The question is which of 13 crystals of space group I4/mmm that contain copper has a longitudinal speed of sound of 4.44 km/s, to within 0.06 km/s. To answer it, we calculate the longitudinal speed of sound candidate by candidate, using EAM in LAMMPS.

Earlier calculations give us the mean nearest-neighbour distance of every candidate, listed here:

| candidate | mean nearest-neighbour distance (Å) |
|---|---|
| NiCu2Pt | 2.534 |
| Cu2AgPt | 2.637 |
| CuPt8 | 2.707 |
| Cu2Pb | 2.714 |
| CoCu3 | 2.544 |
| Fe5Cu3 | 2.555 |
| CoCu2 | 2.531 |
| Cu5Ag3 | 2.703 |
| Co2NiCu | 2.513 |
| Cu8Pt | 2.523 |
| Cu2AgAu | 2.703 |
| Cu4Ag5 | 2.670 |
| Ni3Cu4 | 2.521 |

Earlier results tell us something useful about crystals of space group I4/mmm that contain copper: when the mean nearest-neighbour distance is larger, the longitudinal speed of sound is mostly lower. This guides which candidate we pick.

Our first candidate, Cu4Ag5, gives 4.14 km/s. We are below the target, which points to a smaller mean nearest-neighbour distance. The next candidate is Cu2AgPt, with a mean nearest-neighbour distance of 2.637 Å, and it gives 3.91 km/s. The value for Cu2AgPt went the wrong way, even though its mean nearest-neighbour distance suggested otherwise. So the mean nearest-neighbour distance is not all that counts, and we continue. We are below the target, which points to a smaller mean nearest-neighbour distance. The next candidate is Fe5Cu3, with a mean nearest-neighbour distance of 2.555 Å, and it gives 4.47 km/s. That is the crystal we wanted. The search ends here.